Finding the pressure at which TiN (rock salt) reaches a target density

We search for the pressure at which the density of TiN (rock salt) equals 5.41 g/cm³ within 0.01 g/cm³, using MEAM in LAMMPS 22 Jul 2025. Runs can only be done at 0, 3, 6 and 12 GPa. Nothing in between is available.

We start at 0 GPa and obtain 5.38 g/cm³.

So far the result is too low. It is known that pressure raises the density. This points to 6 GPa as the next setting, and it gives 5.48 g/cm³.

From a linear estimate through the last two points, the target lies near 1.8 GPa. The closest available setting, 3 GPa, yields 5.43 g/cm³.

Settings 0 GPa and 3 GPa are neighbours, and their results enclose 5.41 g/cm³. Both miss the tolerance. The best available choice is 3 GPa, giving 5.43 g/cm³, while a straight line between the two results crosses the target at about 1.8 GPa.